# Target uniaxial stress of AlFeBi2O6 (R3): scan over strain along [0001] under uniaxial stress

The task was to find the strain along [0001] under uniaxial stress at which the uniaxial stress of AlFeBi2O6 (R3) reached 4.65 GPa, within 0.50 GPa. This was answered with calculations using PBEsol in VASP 6.6.1. Runs could be carried out only at -3, -1.5, +1.5 and +3 %.

The search began with a run at −3 % and a result of −4.87 GPa.

So far the value had been too low. It is established that more stretching needs more tensile stress, so +1.5 % was chosen for the next run, and it gave 2.27 GPa.

From the last two runs, a linear estimate placed the target near +3.0 %. We used the closest available setting, +3 %, and obtained 4.45 GPa.

This was within the tolerance, and the search ended there.